This search aimed to find the share of As replaced by P that brings the volume per atom of BePbAs2 (R3m) to 21.2 Å³, within 0.1 Å³. All runs used PET-OMAD-S in UPET. The possible settings were 0, 25, 50, 75 and 100 %, and runs were restricted to these.

Starting at 100 %, we obtained 20.6 Å³.

After the first run at the end of the range gave too low a value, the only settings left were on one side of it. We ran 75 % next. The result was 21.2 Å³. This was within the tolerance, so the search ended after two runs.